This entry records a search among 8 point defects in crystals that contain cobalt for a change in volume per atom of 2.839 %, within 0.100 %. I run HSEsol in the unnamed code for one candidate at a time. Earlier calculations give the following distance to the site's neighbours for the candidates:

| candidate | crystal structure | defect | mean distance to neighbours (Å) |
|---|---|---|---|
| CoSn2 | I4/mcm | Fe-doped, cell of 24 atoms | 2.6660 |
| CoSi2 | fluorite | Mo-doped, cell of 24 atoms | 2.4994 |
| AlCo2Si2 | P-3m1 | Pt-doped, cell of 30 atoms | 2.5351 |
| CoPtO2 | R-3m | Sb-doped, cell of 28 atoms | 1.9752 |
| Hf4Co7Ge6 | Im-3m | Ir-doped, cell of 34 atoms | 2.5227 |
| ScZr3Co8 | R3m | Ti-doped, cell of 48 atoms | 2.7745 |
| FeCo2Si | Heusler | Pt-doped, cell of 32 atoms | 2.5150 |
| V3Co | Pm-3n | Pt-doped, cell of 32 atoms | 2.6091 |

Among point defects in crystals that contain cobalt, a larger distance to the site's neighbours has mostly gone with a smaller change in volume per atom in earlier results, so I let that guide which candidate to try.

My first calculation is for Pt-doped FeCo2Si. The result is 2.642 %. That is too low, so I take a crystal with a smaller distance to the site's neighbours: Mo-doped CoSi2, with 2.4994 Å. It gives 2.778 %. I stopped here, since this crystal fits the target of 2.839 %.